Using mBJ in VASP, the band gap is calculated candidate by candidate until one of the 11 crystals that contain phosphorus comes within 0.070 eV of 0.771 eV. These calculations start from structures that had already been relaxed with r2SCAN.

Below, each candidate is shown with its mean atomic mass, which is available in advance.

| candidate | structure | mean atomic mass (u) |
|---|---|---|
| Al5In3Sb3As2P3 | Pm | 68.0 |
| Al3Ga2P5 | R3m | 37.5 |
| Al6Sb3As2P | Pm | 59.0 |
| ZnCdSn2As2P2 | P1 | 78.4 |
| B3SbAsP | Cm | 43.3 |
| AlGa3PN3 | Pm | 38.6 |
| Zn2PHO5 | P-1 | 27.0 |
| In3SbAsP | Pm | 95.4 |
| Al2AsP | P3m1 | 40.0 |
| Al3GaPN3 | Cm | 28.0 |
| Al3GaPN3 | P1 | 28.0 |

For crystals that contain phosphorus, earlier results suggest that the band gap is mostly smaller where the mean atomic mass is higher. Candidates are chosen with this in mind.

First in line is Al3GaPN3 (P1), with a band gap of 1.148 eV. Too high. The search turns to Al3Ga2P5, whose mean atomic mass of 37.5 u is higher, and finds 2.363 eV. Contrary to the rule of thumb, Al3Ga2P5 took the value further from the target. Clearly mean atomic mass does not decide everything, and the search continues. With the result too high, Al6Sb3As2P follows, having a higher mean atomic mass of 59.0 u. It gives 1.347 eV. By a linear estimate from the last two results, the target corresponds to a mean atomic mass of about 71.2 u. Among those left, Al5In3Sb3As2P3 is nearest with 68.0 u. It gives 0.726 eV. The search ends here, since this crystal meets the target of 0.771 eV.